Exercise: which of 9 crystals that contain sulfur has a minimum direct gap of 3.99 eV, within 0.08 eV? The minimum direct gap is calculated with DD-RSH-CAM in the unnamed plane-wave code, one candidate at a time. The structures used here come from an earlier relaxation with r2SCAN. Each candidate comes with a known mean atomic mass, shown in the table.

| candidate | structure | mean atomic mass (u) |
|---|---|---|
| Zn3HgSeS3 | R3m | 71 |
| Cd4SeS3 | Pmm2 | 78 |
| Zn3BeSeS3 | R3m | 48 |
| MgCdS2 | I-42d | 50 |
| Zn4SeS3 | Pmm2 | 55 |
| CdS | R3m | 72 |
| Sr2Sb2S3O2 | C2/m | 61 |
| MgZn3SeS3 | R3m | 49 |
| CuSbS2 | Pnma | 62 |

Earlier results for crystals that contain sulfur show that those with a higher mean atomic mass mostly have a smaller minimum direct gap. We use this to choose the next candidate.

1. The search begins with Cd4SeS3, which gives 2.30 eV.
2. Too low. We move to a lower mean atomic mass and choose Zn4SeS3 (55 u). This gives 3.55 eV.
3. The value falls short of the target. Next is MgCdS2, with a lower mean atomic mass, namely 50 u. The calculation gives 3.96 eV.

So this is the crystal we wanted. The search took three runs.